Our aim is a crystal with a minimum direct gap of 3.37 eV, within 0.07 eV, among 8 crystals that contain sodium. We calculate candidates one after the other with LDA in Elk. We relax the crystal structures with PBE before these calculations.

We already know the mean atomic mass of all candidates, as the following table shows.

```
candidate        mean atomic mass (u)
NaCl (P6_3/mmc)                    29
CsNaHI (P4mm)                      71
KNaHI (P4mm)                       47
NaFeN (P6_3mc)                     31
NaHF2 (R-3m)                       15
Na3I2Cl (P-3m1)                    60
RbNaHI (P4mm)                      59
NaAlO2 (R-3m)                      20
```

The search relies on earlier results for crystals that contain sodium, in which a higher mean atomic mass mostly comes with a smaller minimum direct gap.

First we calculate NaHF2 and obtain 6.64 eV. The result is too high, so we move to a crystal with a higher mean atomic mass: Na3I2Cl, with 60 u. It gives 2.96 eV. By linear estimate from the last two results, the target lies near a mean atomic mass of 55 u. The closest remaining candidate, RbNaHI at 59 u, gives 3.28 eV. Too low. We therefore turn to KNaHI, whose mean atomic mass is lower at 47 u, and obtain 3.39 eV. This crystal meets the criterion, and the search closes.